## PbTe (rock salt): biaxial strain in the (001) plane required for a target volume per atom

The biaxial strain in the (001) plane is sought at which PbTe (rock salt) has a volume per atom of 33.7 Å³, within 0.1 Å³, using calculations with PBEsol in Quantum ESPRESSO. Calculations are available only at 0, +0.75, +1.5 and +2.25 %.

At 0 %, the first run yields 33.3 Å³. It is known that stretching a crystal usually gives it more volume. As the current value is too low, the next run uses +1.5 % and gives 34.3 Å³. By a linear estimate from the last two runs, the target lies at about +0.60 %. The nearest setting, +0.75 %, yields 33.8 Å³. This is close enough to the target, and three runs suffice.